**Using share of Te replaced by Se to steer HgTe (zinc blende) toward a chosen longitudinal speed of sound**

The aim is to find the share of Te replaced by Se at which HgTe (zinc blende) has a longitudinal speed of sound of 2.89 km/s, to within 0.01 km/s. The runs use PBEsol in VASP. We can only run the calculations at 0, 25, 50, 75 and 100 %.

At 0 %, the first result is 2.78 km/s. The value from the first run, made at the extreme setting, is too low. With only one direction left, we take 25 % next. The result is 2.80 km/s. Right direction, but still short. Going on to 50 % gives 2.83 km/s.

The linear estimate from the last two runs puts the target near 100 %. We run at 100 %, the closest setting available, and get 2.97 km/s. A straight line through the last two runs reaches the target at about 71 %. The nearest available setting is 75 %, which gives 2.89 km/s. The value lies within the tolerance of the target, so no further runs are needed.

All runs so far are collected in the following table, in chronological order.

```json
[
  {"share replaced (%)": 0, "longitudinal speed of sound (km/s)": 2.78},
  {"share replaced (%)": 25, "longitudinal speed of sound (km/s)": 2.80},
  {"share replaced (%)": 50, "longitudinal speed of sound (km/s)": 2.83},
  {"share replaced (%)": 100, "longitudinal speed of sound (km/s)": 2.97},
  {"share replaced (%)": 75, "longitudinal speed of sound (km/s)": 2.89}
]
```